For TiPd (Pmma), I determine with OFR2 calculations in VASP the shear strain between [001] and [100] at which the mean nearest-neighbour distance comes to 2.7003 Å within 0.0009 Å. The settings available to me were 0, +1.12, +2.25 and +3.38 %, and I have no results in between.

A first calculation at 0 % results in 2.7118 Å. My first result, obtained at one limit of the settings, exceeded the target. With only one direction left to explore, I ran +2.25 % next and obtained 2.7000 Å. The result agrees with 2.7003 Å within the tolerance, which concluded the search. In total I made two runs. An interpolation between the runs places exactly 2.7003 Å near +2.19 %.